Which of 15 crystals of space group I-42m has a minimum direct gap of 1.3 eV, within 0.1 eV? The minimum direct gap is calculated for one candidate at a time. The calculations use PBEsol in VASP. We start from known values. Earlier calculations give the volume per atom of all candidates, listed here.

| candidate | volume per atom (Å³) |
|---|---|
| ZrHf2TiO8 | 10.7 |
| SrTi2SnO6 | 11.8 |
| LiHf2BiO6 | 12.8 |
| ZrHf2TiSe8 | 22.9 |
| ZrHf2TiS8 | 19.6 |
| LiLaSn2O6 | 12.6 |
| K2HgSnTe4 | 33.1 |
| Rb3NbO8 | 16.5 |
| KLi2AsO4 | 12.4 |
| KScZr2O6 | 12.7 |
| KAg2PS4 | 21.9 |
| SrLi2SnS4 | 21.7 |
| Rb3VO8 | 15.7 |
| Li3NbO4 | 11.3 |
| BaCaZr2O6 | 13.7 |

Among crystals of space group I-42m, a larger volume per atom mostly goes with a smaller minimum direct gap. Earlier results show this. We use it to pick the next candidate.

The first calculation is for BaCaZr2O6. It gives a minimum direct gap of 3.7 eV.

This lies above the target. A larger volume per atom should help. ZrHf2TiSe8 is taken next, with a volume per atom of 22.9 Å³. The result is 0.3 eV.

Draw a straight line through the last two results. It reaches the target near a volume per atom of 20.2 Å³. The closest remaining candidate is ZrHf2TiS8, with 19.6 Å³. Its result is 0.7 eV.

A straight line through the last two results puts the target at a volume per atom of about 14.7 Å³. Among the crystals left, Rb3VO8 comes nearest, at 15.7 Å³. It gives 1.3 eV.

This is the crystal we were looking for.